**Pressure needed for a given density in SiGe (Cm)**

At what pressure is the density of SiGe (Cm) equal to 3.91 g/cm³, within 0.01 g/cm³? LDA calculations in VASP give the answer. Calculations can be done at 0, 1, 2 and 3 GPa and at no other setting.

The first run, at 0 GPa, gives 3.81 g/cm³. The current value is too low. It is known that pressure raises the density. This points to 2 GPa, and the run there gives 3.91 g/cm³. This is within the tolerance of the target, so the search ends.